Finding a crystal with a chosen Young's modulus among crystals that contain strontium

This search goes through 12 crystals that contain strontium to find one with a Young's modulus of 51 GPa within 8 GPa. The calculations use SevenNet-0+D3(BJ) in SevenNet 0.13.0, one crystal at a time.

Previous calculations have established the formation energy of each candidate. These values are collected here.

| candidate | structure | formation energy (eV/atom) |
|---|---|---|
| SrZr2PbO6 | Cmmm | -2.9274 |
| SrTi2PbO6 | Fm-3m | -2.8331 |
| BaSrZrTiO6 | F-43m | -3.2851 |
| Ba2Sr4SnPbO2 | P-4m2 | -1.5646 |
| BaSrCuO3 | Imm2 | -2.1069 |
| BaSrZr2O6 | Fm-3m | -3.3259 |
| BaSrTiSnO6 | Pmmm | -2.7997 |
| SrLi3InTe4 | P-43m | -0.7070 |
| Sr3Ca2O5 | C2/m | -2.9684 |
| SrLa2ZrO6 | P2_1/c | -3.3215 |
| Sr2ZrTiO6 | Amm2 | -3.2749 |
| BaSrTl4O4 | P2/m | -1.4945 |

Since earlier results for crystals that contain strontium show that a higher formation energy mostly goes with a lower Young's modulus, the formation energy serves as a guide in this search.

We start with SrZr2PbO6, which gives 205 GPa.

That is above the target, so we choose BaSrTl4O4, whose formation energy of -1.4945 eV/atom is higher. It gives 25 GPa.

Following a straight line through the last two results, the target should lie near a formation energy of -1.7015 eV/atom. The closest remaining candidate, Ba2Sr4SnPbO2 at -1.5646 eV/atom, gives 54 GPa.

Since this is within the tolerance of the target, no further crystals need to be examined.